### Finding a crystal with a chosen longitudinal speed of sound among crystals of two elements

We search 13 crystals of two elements for a longitudinal speed of sound of 6.5 km/s. The tolerance is 0.1 km/s. Candidates are calculated one at a time with optB88-vdW in VASP.

The candidates and their known mean atomic mass:

```
candidate           mean atomic mass (u)
TaIr3 (Cu3Au type)                 189.4
Fe3As (Cu3Au type)                  60.6
TiAl (P4/mmm)                       37.4
NbIr3 (Cu3Au type)                 167.4
AlNi (P4/mmm)                       42.8
AgAu3 (Cu3Au type)                 174.7
SiSn (wurtzite)                     73.4
AlNi (CsCl type)                    42.8
YIn3 (Cu3Au type)                  108.3
Fe3As (Pm-3n)                       60.6
SiGe (wurtzite)                     50.4
ScBi (rock salt)                   127.0
GaSb (zinc blende)                  95.7
```

For crystals of two elements, mean atomic mass and longitudinal speed of sound tend to move in opposite directions. A higher mean atomic mass mostly means a lower longitudinal speed of sound. This trend steers the search.

We calculate AgAu3 first. Its longitudinal speed of sound is 3.2 km/s.

We are below the target. We pick a crystal with a lower mean atomic mass. That is TiAl, with 37.4 u, and it gives 7.3 km/s.

Too high. The next choice is SiSn, whose mean atomic mass is higher, at 73.4 u. Its result is 4.9 km/s.

The linear estimate from the last two results is a mean atomic mass of about 49.4 u. Among the remaining candidates, SiGe is nearest, with 50.4 u. The result is 6.2 km/s.

Too low. The next choice is AlNi (P4/mmm), whose mean atomic mass is lower, at 42.8 u. Its result is 6.5 km/s.

This is the crystal we wanted. No further candidates are needed.